This search concerns GeSn (R-3m). We want its density to come to 5.406 g/cm³, within 0.010 g/cm³, by choosing the biaxial strain in the (0001) plane. Each setting is calculated with GFN1-xTB in tblite 0.8.0. Settings in between cannot be run. The allowed settings are -1.5, 0, +1.5 and +3 %.

We begin with 0 %. This gives 5.594 g/cm³. Our value is too high. It is known that stretching a crystal usually lowers its density. This points to +3 % as the next setting. With +3 %, the value is 5.399 g/cm³.

This value is close enough to the target. No further runs are needed. An interpolation between the runs puts exactly 5.406 g/cm³ at about +2.89 %.